### The mean nearest-neighbour distance of NbSn2Se3S3 (P3m1) as a function of biaxial strain in the (0001) plane

Target: a mean nearest-neighbour distance of 2.5661 Å for NbSn2Se3S3 (P3m1), within 0.0020 Å. Setting: biaxial strain in the (0001) plane. Method: PBE+D3(BJ) in GPAW. Calculations are available only at -4.5, -3, -1.5 and 0 %.

At 0 %, the result is 2.6020 Å. The current result is too high. It is known that stretching a crystal usually moves its atoms apart. The search therefore moves to −1.5 %, which gives 2.5889 Å. A straight line through the last two runs reaches the target at about −4.1 %. The nearest available setting is −4.5 %. It gives 2.5648 Å. The result lies within the tolerance. The search ends after three runs.